# On the strain along [1-100] under uniaxial stress required for a chosen mean nearest-neighbour distance in ZnHgSe2 (P3m1)

Using VASP at the PBEsol level, we search for the strain along [1-100] under uniaxial stress at which ZnHgSe2 (P3m1) attains a mean nearest-neighbour distance of 2.5093 Å, to within 0.0004 Å. The settings considered here are limited to -2.4, -1.2, 0, +1.2 and +2.4 %.

At 0 %, the first run returns 2.5126 Å. The result to date is too high. It is established that stretching a crystal usually moves its atoms apart, so the search continues with -1.2 %, for which a value of 2.5093 Å is obtained. As this matches 2.5093 Å within the tolerance, the procedure is complete after two runs.